Goal: a density of states near the Fermi level of 0.82 states/eV per atom (tolerance 0.02 states/eV per atom) among 16 films that contain molybdenum. Method: r2SCAN in the unnamed plane-wave code, one candidate per run.

From earlier calculations I already have the mean nearest-neighbour distance for every candidate, as shown in the following table.

```json
[
  {"candidate": "MoSiC2(11-20)", "crystal structure": "P3m1", "film": "4.6 Å", "mean nearest-neighbour distance (Å)": 1.8600},
  {"candidate": "MoSiGe(110)", "crystal structure": "I4mm", "film": "11.6 Å", "mean nearest-neighbour distance (Å)": 2.5635},
  {"candidate": "Al6CuIrMo(100)", "crystal structure": "I4mm", "film": "8.0 Å", "mean nearest-neighbour distance (Å)": 2.4868},
  {"candidate": "W2Mo5(001)", "crystal structure": "–", "film": "10 Å, Mo at the surface", "mean nearest-neighbour distance (Å)": 2.6194},
  {"candidate": "W4Mo(0001)", "crystal structure": "R-3m", "film": "9.1 Å", "mean nearest-neighbour distance (Å)": 2.5794},
  {"candidate": "W3MoSi8(010)", "crystal structure": "Cmmm", "film": "3.9 Å", "mean nearest-neighbour distance (Å)": 2.4905},
  {"candidate": "W2MoSi4Ge2(100)", "crystal structure": "Fmm2", "film": "9.2 Å", "mean nearest-neighbour distance (Å)": 2.5375},
  {"candidate": "NbMo5(100)", "crystal structure": "P2/m", "film": "11.0 Å", "mean nearest-neighbour distance (Å)": 2.6083},
  {"candidate": "TaWMo2(010)", "crystal structure": "Cmm2", "film": "6.8 Å", "mean nearest-neighbour distance (Å)": 2.7105},
  {"candidate": "MoGeO2(11-20)", "crystal structure": "R-3m", "film": "8.4 Å", "mean nearest-neighbour distance (Å)": 2.0464},
  {"candidate": "Ru2Mo(110)", "crystal structure": "C2/m", "film": "7.8 Å", "mean nearest-neighbour distance (Å)": 2.5080},
  {"candidate": "TaV2MoC4(010)", "crystal structure": "C2/m", "film": "7.5 Å", "mean nearest-neighbour distance (Å)": 2.0519},
  {"candidate": "CoMo2S4(110)", "crystal structure": "C2/m", "film": "9.2 Å", "mean nearest-neighbour distance (Å)": 2.2882},
  {"candidate": "TiMo3C2N2(11-20)", "crystal structure": "P-3m1", "film": "7.1 Å", "mean nearest-neighbour distance (Å)": 2.0687},
  {"candidate": "Nb2Mo5B14(11-20)", "crystal structure": "–", "film": "11 Å, Nb at the surface", "mean nearest-neighbour distance (Å)": 1.9420},
  {"candidate": "Ru3Mo(0001)", "crystal structure": "P6_3/mmc", "film": "6.4 Å", "mean nearest-neighbour distance (Å)": 2.5924}
]
```

I guide the choice by a trend seen in earlier results for films that contain molybdenum: those with a larger mean nearest-neighbour distance mostly have a higher density of states near the Fermi level. I began with MoGeO2(11-20), whose density of states near the Fermi level I calculated as 0.26 states/eV per atom. The result is below the target. Next came TaWMo2(010), with a larger mean nearest-neighbour distance of 2.7105 Å, which gave 0.89 states/eV per atom. From a straight line through the last two results, the target lies at a mean nearest-neighbour distance of about 2.6367 Å. The run for W2Mo5(001), the nearest remaining candidate at 2.6194 Å, gave 0.82 states/eV per atom. This crystal is the one I was looking for.